# Locating a target defect formation energy among cadmium vacancies

Suppose we need a crystal with a defect formation energy of 3.244 eV, within 0.100 eV, from a set of 12 cadmium vacancies. Calculations with SevenNet-l3i5 in SevenNet 0.13.0 are done for one candidate after another. For each candidate the outward shift of the neighbours is already known from earlier calculations. These values are collected below.

<table>
<tr><th>candidate</th><th>crystal structure</th><th>defect</th><th>mean outward shift of neighbours (Å)</th></tr>
<tr><td>BaAlCdSi2</td><td>P3m1</td><td>Cd vacancy, cell of 29 atoms</td><td>-1.080</td></tr>
<tr><td>CdSe</td><td>wurtzite</td><td>Cd vacancy, cell of 35 atoms</td><td>-0.203</td></tr>
<tr><td>Zn2BeCdS4</td><td>P3m1</td><td>Cd vacancy, cell of 31 atoms</td><td>-0.242</td></tr>
<tr><td>In2CdO4</td><td>spinel</td><td>Cd vacancy, cell of 27 atoms</td><td>0.092</td></tr>
<tr><td>Cd2SeS</td><td>P3m1</td><td>Cd vacancy (next to 4 S), cell of 31 atoms</td><td>-0.057</td></tr>
<tr><td>CdS</td><td>zinc blende</td><td>Cd vacancy, cell of 31 atoms</td><td>-0.120</td></tr>
<tr><td>ZnCdTeSe</td><td>R3m</td><td>Cd vacancy, cell of 27 atoms</td><td>-0.242</td></tr>
<tr><td>Cd3TeS2</td><td>P3m1</td><td>Cd vacancy (next to 1 S and 3 Te), −3% biaxial strain in the (0001) plane, cell of 23 atoms</td><td>-0.335</td></tr>
<tr><td>Cd3As2</td><td>P4_2/nmc</td><td>Cd vacancy (site 2 of 3), cell of 39 atoms</td><td>-0.146</td></tr>
<tr><td>BeCd3Se2S2</td><td>P3m1</td><td>Cd vacancy (next to 4 Se), cell of 31 atoms</td><td>-0.239</td></tr>
<tr><td>MgCd2O3</td><td>P-3m1</td><td>Cd vacancy, cell of 23 atoms</td><td>0.105</td></tr>
<tr><td>ZnCdSeS</td><td>P3m1</td><td>Cd vacancy (next to 3 S and 1 Se), cell of 31 atoms</td><td>-0.174</td></tr>
</table>

For cadmium vacancies, a larger outward shift of the neighbours mostly goes with a higher defect formation energy, as earlier results show. We use this to choose among the candidates.

A first calculation for the Cd vacancy in ZnCdTeSe yields a defect formation energy of 2.212 eV. The value lies below the target, so the next candidate should have a larger outward shift of the neighbours. We choose the Cd vacancy in Cd2SeS (-0.057 Å) and obtain 3.097 eV. The result is too low. Following the rule of thumb, we pick the Cd vacancy in In2CdO4, which has a larger outward shift of the neighbours of 0.092 Å, and obtain 5.140 eV. Here the search comes to an end without success. According to the guiding rule and the values computed so far, the wanted crystal should have an outward shift of the neighbours from -0.057 Å to 0.092 Å, but no untried candidate lies in that range. The nearest result was that of the Cd vacancy in Cd2SeS, 3.097 eV.